Search over thickness of a film with (010) faces for a target mean nearest-neighbour distance of HfPtSi2 (Pmn2_1)

Target: mean nearest-neighbour distance of HfPtSi2 (Pmn2_1) equal to 2.535 Å (tolerance 0.003 Å). Varied: thickness of a film with (010) faces. Method: PBEsol, the unnamed code. No runs are provided outside the set 5.7, 11.4, 17.1 and 22.8 Å.

The first run, at 5.7 Å, gives 2.480 Å. Result of the first run, at an extreme setting: too low. Settings on one side are therefore excluded, and 17.1 Å is run next. It gives 2.522 Å. The value moved toward the target but did not reach it, so 22.8 Å is tried next. It gives 2.536 Å. That lies within the tolerance, so no further runs are made.

The following table lists every run described above, in order of execution.

\begin{tabular}{lr}
\hline
thickness (Å) & mean nearest-neighbour distance (Å) \\
\hline
5.7 & 2.480 \\
17.1 & 2.522 \\
22.8 & 2.536 \\
\hline
\end{tabular}